Dependence of the lattice parameter b of ScGaIn2N4 (Cm) on pressure

For ScGaIn2N4 (Cm), the pressure is varied until the lattice parameter b is within 0.003 Å of 3.384 Å. All runs use PET-OMAD-S in UPET. Calculations are available only at 0, 2.5, 5 and 7.5 GPa.

Starting value: 3.423 Å at 0 GPa.

Value so far: too high. Physically, pressure usually shortens the lattice parameters. The search therefore moves to 2.5 GPa, with the result 3.403 Å.

The last two runs, joined by a straight line, give an estimate of 4.9 GPa. At 5 GPa, the nearest setting available, the result is 3.385 Å.

The result matches 3.384 Å within the tolerance. The search ends after three runs.